Determination of the biaxial strain in the (100) plane that yields a target in-plane stress in WSnTe2S2 (Imm2)

This study seeks the biaxial strain in the (100) plane that brings the in-plane stress of WSnTe2S2 (Imm2) to -0.448 GPa, within 0.040 GPa, by means of PBEsol calculations with VASP 6.6.1. The set of settings at which runs were possible comprises -1, -0.5, +0.5 and +1 % and no others.

At +0.5 %, the first result is 0.201 GPa.

The value obtained so far is too high. Since more stretching needs more tensile stress, the next run used -1 %, which gave -0.466 GPa. This falls within the tolerance, and the search is accordingly concluded.